We want a crystal with a Fermi velocity of 3.30 ×10⁵ m/s, to within 0.07 ×10⁵ m/s, from a list of 9 crystals that contain tungsten. The calculations, with PBE in CP2K 2026.2, go one candidate at a time. Earlier calculations already provide the mean nearest-neighbour distance of each candidate, as listed below.

```json
[
  {"candidate": "AgW3 (P2/m)", "mean nearest-neighbour distance (Å)": 2.675},
  {"candidate": "ZrWS2 (Pmm2)", "mean nearest-neighbour distance (Å)": 2.534},
  {"candidate": "W3Mo (Fm-3m)", "mean nearest-neighbour distance (Å)": 2.748},
  {"candidate": "RuW (WC type)", "mean nearest-neighbour distance (Å)": 2.753},
  {"candidate": "CoRuWMo (Pmmm)", "mean nearest-neighbour distance (Å)": 2.693},
  {"candidate": "TiWSi2 (R-3m)", "mean nearest-neighbour distance (Å)": 2.517},
  {"candidate": "AlWCO (P3m1)", "mean nearest-neighbour distance (Å)": 1.921},
  {"candidate": "NbWSiC (R3m)", "mean nearest-neighbour distance (Å)": 2.273},
  {"candidate": "TaW2 (I4/mmm)", "mean nearest-neighbour distance (Å)": 2.764}
]
```

In earlier results for crystals that contain tungsten, the mean nearest-neighbour distance and the Fermi velocity have mostly risen together, so that a larger mean nearest-neighbour distance meant a higher Fermi velocity. The search follows this trend. The calculation for RuW, the first candidate, gives 4.98 ×10⁵ m/s. This is too high, so the next candidate should have a smaller mean nearest-neighbour distance: TiWSi2, with 2.517 Å. It gives 4.02 ×10⁵ m/s. Joining the last two results with a straight line points to a mean nearest-neighbour distance near 2.340 Å. The closest remaining candidate is NbWSiC, at 2.273 Å, which yields 3.95 ×10⁵ m/s. Too high, so we move to a smaller mean nearest-neighbour distance. The choice is AlWCO, whose mean nearest-neighbour distance is 1.921 Å, and its result is 3.15 ×10⁵ m/s. No crystal turns up at the end of this search. What the calculations have shown, combined with the rule used to pick candidates, is that the right mean nearest-neighbour distance should fall between 1.921 Å and 2.273 Å. None of the candidates still untested has a value in that interval. Among the four runs carried out, AlWCO came nearest, at 3.15 ×10⁵ m/s.